Among 11 crystals that contain caesium, I searched for the one whose formation energy is -1.45 eV/atom, with a tolerance of 0.07 eV/atom. I calculated the formation energy for each candidate in turn using PBE+U in VASP. The table below lists the mean atomic mass of each candidate, which was already known.

```
candidate	structure	mean atomic mass (u)
CsKCr2F8	P4/nmm	35.67
Cs2Mn3SiF12	R-3m	38.15
CsBaCoO3	Cmce	62.86
CsNa2FeO3	Pmmn	40.39
CsK2Co3F9	P6_3/mmc	37.26
CsScMnF6	Imma	38.53
CsBe3FeF9	P1	27.63
Cs3K3MnO4	P6_3mc	57.72
Cs2RbMn2F7	I4/mmm	49.51
CsNiSnF7	Cmcm	44.33
Cs2Zn2Fe4O7	P4_2/mnm	48.80
```

Among crystals that contain caesium, a higher mean atomic mass mostly goes with a higher formation energy, according to earlier results. This helped me decide which candidate to try.

The search started with CsNiSnF7, whose formation energy turned out to be -2.72 eV/atom. Since the result was below the target, I moved to a higher mean atomic mass and tried Cs3K3MnO4 (57.72 u), which gave -1.40 eV/atom. So this is the crystal I was searching for, and I stopped at this point.